Basal-plane product of resistivity and mean free path target across crystals of space group P-3m1

Target: basal-plane product of resistivity and mean free path of 6.847 ×10⁻¹⁶ Ω m², tolerance 0.400 ×10⁻¹⁶ Ω m², among 11 crystals of space group P-3m1. Basal-plane product of resistivity and mean free path is computed per candidate, using PBE in VASP 6.6.1. Volume per atom of the candidates, from earlier calculations:

```
candidate  volume per atom (Å³)
In2Ni3Au                 15.121
MgCd2Ag3                 19.089
Al3Rh2Ir                 13.592
TiNb2CN2                 10.583
TaW2                     16.727
Al3Pt2                   16.291
Al3Co                    14.358
In3Pt2                   20.786
Be2AlNi3                 10.105
Ga3Pt2                   17.018
Zn2CdSb2                 24.902
```

Earlier results on crystals of space group P-3m1 show a trend: where volume per atom is larger, basal-plane product of resistivity and mean free path is mostly larger. Candidates are chosen with this in mind. Run 1, Zn2CdSb2: 19.844 ×10⁻¹⁶ Ω m². The result is above target, so Al3Rh2Ir, with a smaller volume per atom of 13.592 Å³, is next. It gives 16.680 ×10⁻¹⁶ Ω m². This is too high, so a crystal with a smaller volume per atom comes next: Be2AlNi3, whose volume per atom is 10.105 Å³. It gives 7.050 ×10⁻¹⁶ Ω m². This crystal is the one the search was looking for.